At which biaxial strain in the (0001) plane does the volume per atom of Al (P6_3/mmc) reach 17.07 Å³, within 0.02 Å³? EAM calculations in LAMMPS answer this. Only the settings 0, +0.75, +1.5 and +2.25 % can be computed.

Starting at 0 %, the value is 16.72 Å³. It is known that stretching a crystal usually gives it more volume. The value so far is too low, so the search continues with +0.75 %, which yields 16.83 Å³. The linear estimate from the last two runs is about +2.39 %. The closest setting available is +2.25 %, which gives 17.07 Å³. This is within the tolerance, so the search ends.